This entry seeks the biaxial strain in its plane at which WS2 (single layer) has an effective electron mass of 0.288 mₑ. A deviation of 0.003 mₑ is accepted. The runs use PBEsol in VASP. The permitted settings are -1, 0, +0.5 and +1 %. Runs at other settings are not possible.

A first calculation at 0 % yields 0.302 mₑ.

The value is too high. One run gives no direction. The second run, at +1 %, yields 0.287 mₑ.

The result matches the target of 0.288 mₑ within the tolerance. The search stops after two runs.

Interpolating between the runs gives about +0.933 % for exactly 0.288 mₑ.